The search ran over 11 crystals of four elements, looking for a transverse speed of sound of 1.899 km/s within 0.090 km/s. Candidates were calculated one after another with PET-MAD-S 1.6 in UPET.

Earlier calculations had already given us the mean nearest-neighbour distance of all the candidates. They are listed here.

| candidate | mean nearest-neighbour distance (Å) |
|---|---|
| ScAlIn2N4 (I-42m) | 2.0010 |
| Cd4TeSeS2 (Pm) | 2.5951 |
| GaInBiAs (R3m) | 2.5766 |
| HfTiRu2O8 (P2/m) | 1.9832 |
| Pb2BrClF2 (P4mm) | 2.7391 |
| Nb2VCN2 (I4/mmm) | 2.1006 |
| Cs2CdAu4S4 (Ibam) | 2.5721 |
| Li2MoGeSe6 (R-3) | 2.5272 |
| TaNb2VN4 (P3m1) | 2.1808 |
| BaMgCl2F2 (Cm) | 2.2641 |
| Al5SbAs3P3 (Cm) | 2.4177 |

Earlier results for crystals of four elements showed that those with a larger mean nearest-neighbour distance mostly had a lower transverse speed of sound. We used that to guide the choice. Our first calculation was for TaNb2VN4 and gave a transverse speed of sound of 4.801 km/s. It was too high, so we went for a crystal with a larger mean nearest-neighbour distance. That was Pb2BrClF2, at 2.7391 Å, and it came out at 1.601 km/s. That was too low, so the next crystal had a smaller mean nearest-neighbour distance. It was Cd4TeSeS2, with 2.5951 Å, and it gave 1.665 km/s. It was too low, so we went for a crystal with a smaller mean nearest-neighbour distance. That was Li2MoGeSe6, at 2.5272 Å, and it came out at 1.925 km/s. That result met the target, and we were done after four runs.